Our goal was a volume per atom of 20.822 Å³, within 0.020 Å³, for Au2Pb (cubic Laves). The question was which biaxial strain in the (001) plane gave this, and we found out by calculation with PBEsol in VASP. We could only run calculations at -1.5, -1, -0.5 and 0 %, so we limited the search to these settings.

We started at −1 % and got 20.781 Å³. At this point the value was too low. We knew that stretching a crystal usually gives it more volume, so we chose 0 % as the next setting, on the side that this pointed to. It gave 20.943 Å³. With the target between the results at −1 % and 0 %, we chose −0.5 % as the next setting. It gave 20.860 Å³. We had run out of settings to try. The two neighbouring settings −1 % and −0.5 % bracketed the target of 20.822 Å³, yet both missed the tolerance. Of the two, −0.5 % came closer, giving 20.860 Å³. A linear estimate between them put the target at roughly −0.74 %.